The goal is a maximum zone-centre phonon frequency without LO shift of 288.2 cm⁻¹ for TiTaRu2 (P4/mmm), within 0.7 cm⁻¹. We look for the pressure that gives it. The runs use PBEsol in Quantum ESPRESSO 7.5. There are runs at 0, 2, 4 and 8 GPa. Those are the only settings we can use.

Start with 0 GPa. The value comes out at 274.7 cm⁻¹. At the extreme setting used first, the computed value is too low. The remaining settings lie on a single side, and 2 GPa is taken next. It gives 278.5 cm⁻¹.

Use the last two points for a linear estimate. That gives about 7.1 GPa. The available setting nearest to it is 8 GPa, with 288.4 cm⁻¹. This meets the target 288.2 cm⁻¹ within the tolerance. No more runs are needed.